Using VASP 6.6.1 with r2SCAN, we search for the pressure giving TaNbN2 (C2/m) a mean nearest-neighbour distance of 2.1360 Å, within 0.0005 Å. We can run at 0, 1.5, 3 and 6 GPa only.

At 0 GPa, the first result is 2.1410 Å. It is known that pressure usually brings the atoms closer together. As the current value is too high, the search moves to 3 GPa and obtains 2.1361 Å. That is close enough to the target of 2.1360 Å, and the search stops here.